The target is a mean nearest-neighbour distance of 1.931 Å for GaAlN2 (P3m1), within 0.001 Å. To find the biaxial strain in the (11-20) plane that gives it, runs with SevenNet-0 in SevenNet were made. For this search, the permitted settings are -1, 0, +1 and +2 % and no others.

A first run at 0 % results in 1.924 Å. So far the value is too low. Since stretching a crystal usually moves its atoms apart, the next setting lies on the side that corrects this, and +2 % gives 1.938 Å. From a linear estimate through the last two runs, the target lies at about +1.0 %. The closest setting, +1 %, gives 1.931 Å. Since the result falls within the tolerance of the target, the search ends.